Effective electron mass among crystals that contain sulfur

The question here is which of 11 crystals that contain sulfur reaches an effective electron mass of 0.322 mₑ, give or take 0.050 mₑ. We calculated the effective electron mass one candidate at a time, using PBE in VASP.

Earlier calculations give us the minimum direct gap of each candidate, listed in the following table.

| candidate | structure | minimum direct gap (eV) |
|---|---|---|
| Zn5Te4S | R3m | 0.491 |
| BaLa3As3S | P-6m2 | 1.189 |
| NaLaHf2S6 | Amm2 | 1.413 |
| Hf3PtS8 | R-3m | 0.756 |
| Zn2Cd3SeS4 | R3m | 0.626 |
| Cd3Se2S | Cmc2_1 | 0.623 |
| Zn3Cd3Se2S4 | P3m1 | 0.678 |
| Cd2SeSO8 | Pm | 2.445 |
| Ag3SbS3 | R3c | 1.526 |
| K2VAgS4 | Fddd | 1.415 |
| NaGaP2S7 | C2 | 2.022 |

Previous results for crystals that contain sulfur suggest that the minimum direct gap and the effective electron mass tend to rise together: a larger minimum direct gap mostly means a larger effective electron mass. We let this guide our choice.

1. First we calculated Cd3Se2S: 0.074 mₑ.
2. The value is below the target, so we picked Hf3PtS8, which has a larger minimum direct gap (0.756 eV). Its result is 0.425 mₑ.
3. Following a straight line through the last two points, the target should be at a minimum direct gap of roughly 0.717 eV. Zn3Cd3Se2S4 (0.678 eV) is the closest remaining candidate, and it gives 0.112 mₑ.

So the search stops here. To reach the target of 0.322 mₑ, the minimum direct gap would need to lie between 0.678 eV and 0.756 eV, judging from our results and the rule behind the search. None of the untried candidates has a minimum direct gap in that window. The nearest result came from Hf3PtS8, at 0.425 mₑ.